Runs with PBEsol in GPAW are used to locate the pressure at which the mean nearest-neighbour distance of LaYCuS4 (I4mm) equals 2.3860 Å, within 0.0050 Å. Only the following settings are open for runs: 0, 5, 10, 15 and 20 GPa.

Run 1, at 0 GPa, gives 2.4852 Å.

Value too high at this point. Because pressure usually brings the atoms closer together, the correction points toward 5 GPa. Run at 5 GPa: 2.4543 Å.

A linear estimate gives about 16.1 GPa. Run at 15 GPa, nearest possible: 2.4064 Å.

From a linear estimate through the last two points, the target lies at about 19.3 GPa. The nearest setting available is 20 GPa, which gives 2.3858 Å.

That meets the target 2.3860 Å within tolerance. Search stopped after four runs.